Out of 16 crystals that contain aluminium, which one has a density of 4.55 g/cm³, to within 0.20 g/cm³? I calculated the candidates one by one with MACE-MPA-0 in MACE.

Each candidate's mean atomic mass is known beforehand and shown below.

| candidate | structure | mean atomic mass (u) |
|---|---|---|
| ScAl2GaO6 | R3 | 26.46 |
| Al2Ga3InP6 | Cm | 46.98 |
| Al2BN3 | Cmc2_1 | 17.80 |
| TiAlN2 | P-4m2 | 25.72 |
| Al4SbAsP2 | Cm | 45.82 |
| Li4AlAgPt2 | R-3m | 69.10 |
| AlCoAg2 | Heusler | 75.41 |
| ZnAl2FeNi2 | Pm | 48.76 |
| Al2Ga3Sb5 | C2 | 87.19 |
| AlGaRu2 | P4/mmm | 74.71 |
| ScAlIn2O6 | P-6m2 | 39.76 |
| AlInO3 | cubic perovskite | 37.96 |
| Al2GaSb3 | I-4m2 | 81.49 |
| NaAlHg2As2 | Ibam | 100.17 |
| Hf4AlCdC2 | P-6m2 | 109.67 |
| AlAg | P3m1 | 67.43 |

In crystals that contain aluminium, the mean atomic mass and density have tended to move together in earlier results: a higher mean atomic mass mostly means a higher density. That guides the search.

1. First up is ZnAl2FeNi2, and its density is 6.72 g/cm³.
2. The value is above the target. A crystal with a lower mean atomic mass is needed, so I took Al2BN3 (mean atomic mass of 17.80 u), and it gives 3.35 g/cm³.
3. A straight line through the last two results puts the target at a mean atomic mass of about 28.82 u. Of the remaining candidates, ScAl2GaO6 is closest, at 26.46 u, and it gives 4.49 g/cm³.

This crystal matches the target within tolerance, which ends the search.